The question here is at which biaxial strain in the (0001) plane the density of ZnCdHgS3 (P3m1) reaches 5.22 g/cm³, within 0.01 g/cm³. We answer it with PBE calculations in SIESTA. Only the following settings are available for runs: -2, -1, 0, +1 and +2 %.

To begin, we calculate at 0 %. The result is 5.34 g/cm³.

The result so far is too high. Since stretching a crystal usually lowers its density, the next run moves to +2 %, which gives 5.22 g/cm³.

This is within the tolerance of the target, so the search stops here.